For NiPtSi (P6_3/mmc), we ask which pressure gives a mean nearest-neighbour distance of 2.421 Å, with a tolerance of 0.001 Å, and answer it with PBE runs in CP2K 2026.2. Runs can be performed at 0, 2.5, 5, 7.5 and 10 GPa, but not at any intermediate setting.

A first run at 0 GPa gives 2.441 Å. Because pressure usually brings the atoms closer together, a value that is too high points toward 5 GPa. That run gives 2.428 Å.

A straight line through the last two runs reaches the target at about 7.7 GPa. The nearest available setting, 7.5 GPa, gives 2.421 Å. This matches the target of 2.421 Å within the tolerance, so the search ends.